Searching crystals that contain tin for a target transverse speed of sound

Which of 12 crystals that contain tin has a transverse speed of sound of 2.35 km/s, within 0.09 km/s? The transverse speed of sound is calculated with r2SCAN in the unnamed plane-wave code, one candidate at a time.

The following table gives the known mean atomic mass of every candidate.

| candidate | structure | mean atomic mass (u) |
|---|---|---|
| Ti2GeSnO8 | Immm | 34.59 |
| Sn4Te3S5 | R3m | 84.83 |
| Ag2AuSn | P-6m2 | 132.85 |
| AgPdSn2 | P-3m1 | 112.93 |
| Zr4NiPd3Sn4 | P-43m | 101.47 |
| Cd2SnO4 | spinel | 58.22 |
| Si3GeSn2N8 | Pm | 36.17 |
| GeSn2Te2Se2 | C2/m | 103.31 |
| HfTiNi2Sn2 | Pmn2_1 | 96.86 |
| SiSn4 | R-3m | 100.58 |
| V6SnSb | Pm-3 | 68.27 |
| CuSnPF | P4/mmm | 58.06 |

Within crystals that contain tin, the transverse speed of sound has mostly been lower where the mean atomic mass is higher, according to earlier results. This rule, limited to crystals that contain tin, steers the choice of candidates. First calculated is HfTiNi2Sn2, and the result is 3.00 km/s. Because this is too high, we try AgPdSn2, which has a higher mean atomic mass (112.93 u), and obtain 1.60 km/s. A linear estimate through the last two results gives a mean atomic mass of about 104.32 u. Next is GeSn2Te2Se2, with 103.31 u, the closest among the remaining candidates. The result is 1.67 km/s. That is too low, so the next candidate has a lower mean atomic mass: SiSn4, with 100.58 u. It gives 2.33 km/s. This crystal meets the target of 2.35 km/s, and the search stops after four runs.